Which crystal has a formation energy of -2.06 eV/atom, within 0.08 eV/atom? There are 10 crystals that contain zinc to choose from. We calculate the formation energy for one at a time, with PBEsol in GPAW. Each candidate's mean nearest-neighbour distance is known from earlier calculations and is shown in the table.

| candidate | structure | mean nearest-neighbour distance (Å) |
|---|---|---|
| ZnPb2Te2S | P-3m1 | 2.90 |
| MgZnMo2O8 | P2 | 1.85 |
| Mn2ZnSe4 | spinel | 2.45 |
| Sr5Zn4Al | P4/mmm | 3.32 |
| ZnPbS2 | P6_3mc | 2.44 |
| ZnBi | Pbca | 2.68 |
| Zn2AuPtGe2 | R3m | 2.56 |
| Zn3BeSeS3 | P3m1 | 2.28 |
| HfZnCu2S4 | I-42m | 2.31 |
| TiZn2GeO6 | R3 | 1.91 |

Earlier results for crystals that contain zinc show that those with a larger mean nearest-neighbour distance mostly have a higher formation energy. We use this to choose the next candidate.

Start with Zn2AuPtGe2. Its formation energy is -0.24 eV/atom.

This is too high. So we pick a crystal with a smaller mean nearest-neighbour distance: MgZnMo2O8, with 1.85 Å. It gives -2.09 eV/atom.

So this is the crystal we wanted. The search took two runs.